Using r2SCAN in GPAW, we calculated the electron affinity of one candidate at a time, looking among 13 films that contain tellurium for a value of 3.2 eV within 0.1 eV.

The table below lists the band gap of each candidate, taken from earlier calculations.

<table>
<tr><th>candidate</th><th>crystal structure</th><th>film</th><th>band gap (eV)</th></tr>
<tr><td>Zn5Te4Se(010)</td><td>Cm</td><td>8.5 Å</td><td>2.32</td></tr>
<tr><td>InCuTe2(110)</td><td>I-42d</td><td>8.9 Å</td><td>1.02</td></tr>
<tr><td>Pb3TeSe2(010)</td><td>C2/c</td><td>19.8 Å</td><td>0.57</td></tr>
<tr><td>GeSn2Te2Se(11-20)</td><td>P3m1</td><td>4.3 Å</td><td>1.10</td></tr>
<tr><td>Cs2TeI6(111)</td><td>Fm-3m</td><td>20.1 Å</td><td>1.70</td></tr>
<tr><td>SrSnTe2(001)</td><td>–</td><td>13 Å, Sn at the surface</td><td>0.94</td></tr>
<tr><td>Cd2TeS(11-20)</td><td>R3m</td><td>6.5 Å</td><td>1.89</td></tr>
<tr><td>ZnBeHgTe3(010)</td><td>Cm</td><td>8.5 Å</td><td>1.99</td></tr>
<tr><td>ZnHgTeSe(11-20)</td><td>P3m1</td><td>4.3 Å</td><td>2.31</td></tr>
<tr><td>HgCdTe2(11-20)</td><td>P3m1</td><td>9.2 Å</td><td>1.51</td></tr>
<tr><td>ZnHg2Te3(010)</td><td>Imm2</td><td>20.0 Å</td><td>0.74</td></tr>
<tr><td>Pb2TeS(11-20)</td><td>R-3m</td><td>8.9 Å</td><td>1.42</td></tr>
<tr><td>SrTe(001)</td><td>rock salt</td><td>13.4 Å</td><td>2.31</td></tr>
</table>

The choice was guided by earlier results for films that contain tellurium: among them, a larger band gap mostly came with a smaller electron affinity. The search started with HgCdTe2(11-20). Its electron affinity was 4.0 eV. Being too high, the result led to the choice of Zn5Te4Se(010), a crystal with a larger band gap of 2.32 eV, which yielded 3.2 eV. The value was close enough to 3.2 eV, and the search stopped with this crystal.